The task is to find, among 11 crystals of space group P6_3/mmc, one with a transverse speed of sound of 2.11 km/s within 0.10 km/s. Candidates are calculated one after another using PET-MAD-S 1.6 in UPET.

From previous calculations we already know the volume per atom of each candidate. These values are collected in the following table.

```
candidate	volume per atom (Å³)
AlCuO2	9.9
NaIn2	26.2
NaAuTe	26.8
YMgAg	23.2
ScInO3	12.8
GaInO3	11.5
Nb2BP	14.2
BeInAs	21.2
Mg3Sn	22.3
Si	20.2
Hf2SN2	14.2
```

In earlier results for crystals of space group P6_3/mmc, crystals with a larger volume per atom have usually had a lower transverse speed of sound. The search makes use of this trend.

The search begins with Si, for which the result is 4.91 km/s. The value lies above the target, and the next choice is therefore NaAuTe, with a larger volume per atom of 26.8 Å³. Its result is 1.26 km/s. A straight line through the last two results puts the target at a volume per atom of about 25.3 Å³. Of the remaining candidates, NaIn2 comes nearest (26.2 Å³), and it gives 1.92 km/s. To bring the value up, we pick a crystal with a smaller volume per atom: YMgAg, at 23.2 Å³. This gives 1.87 km/s. The rule of thumb fails here: YMgAg lies further from the target than before. The volume per atom is not all that counts, and the search continues. To bring the value up, we pick a crystal with a smaller volume per atom: Mg3Sn, at 22.3 Å³. This gives 2.17 km/s. That matches the target of 2.11 km/s within the tolerance, and the search is complete after five runs.